Searching crystals of space group C2/c for a target band gap

Calculations with HSE06 in VASP are run on one candidate at a time to find which of 13 crystals of space group C2/c has a band gap of 2.6 eV, within 0.3 eV. The geometries come from an earlier relaxation with r2SCAN and were kept as they were for the present calculations.

Before any calculation of the target property, the mean atomic mass of every candidate was already available, as listed below.

<table>
<tr><th>candidate</th><th>mean atomic mass (u)</th></tr>
<tr><td>LuYSi2O7</td><td>39.3</td></tr>
<tr><td>Ga2Ge2O7</td><td>36.1</td></tr>
<tr><td>Hf2N2O</td><td>80.2</td></tr>
<tr><td>V2S5</td><td>37.5</td></tr>
<tr><td>SnO2</td><td>50.2</td></tr>
<tr><td>Y2Ge2O7</td><td>39.6</td></tr>
<tr><td>SiO2</td><td>20.0</td></tr>
<tr><td>AsO2</td><td>35.6</td></tr>
<tr><td>YScSi2O7</td><td>27.5</td></tr>
<tr><td>GeO2</td><td>34.9</td></tr>
<tr><td>V2O5</td><td>26.0</td></tr>
<tr><td>CO2</td><td>14.7</td></tr>
<tr><td>Nb2S5</td><td>49.4</td></tr>
</table>

Since earlier results for crystals of space group C2/c show that those with a higher mean atomic mass mostly have a smaller band gap, the mean atomic mass served as a guide in choosing the next candidate.

1. Calculating Y2Ge2O7 first yields a band gap of 5.8 eV.
2. To bring the value down, the search turns to SnO2, which has a higher mean atomic mass of 50.2 u. Its result is 2.8 eV.

That result matches the target of 2.6 eV, so this crystal is the one that was sought.